# Looking through crystals of space group Imm2 for the right minimum direct gap

Target: a minimum direct gap of 1.499 eV, within 0.050 eV, among 12 crystals of space group Imm2. Each candidate is calculated separately with LDA in CP2K 2026.2. These runs start from structures that PBEsol had already relaxed. Here is the known mean atomic mass for every candidate:

| candidate | mean atomic mass (u) |
|---|---|
| Si2Ge3Sn | 65 |
| ScAlInN3 | 38 |
| Al3In2As5 | 69 |
| AlGaInN3 | 42 |
| MgZn2O3 | 34 |
| Al4GaP5 | 33 |
| AlGaInAs3 | 73 |
| Si2GeSn3N8 | 43 |
| Zn5TeSeS3 | 63 |
| Mg2Hg3Te5 | 129 |
| YAlInN3 | 45 |
| YAlGaN3 | 38 |

Guide for the choice: in earlier results for crystals of space group Imm2, those with a higher mean atomic mass mostly have a smaller minimum direct gap. Starting with MgZn2O3, the calculated minimum direct gap is 1.327 eV. That's too low, so next is a crystal with a lower mean atomic mass: Al4GaP5, at 33 u. It gives 1.530 eV. This result fits, so this crystal is the answer and the search ends.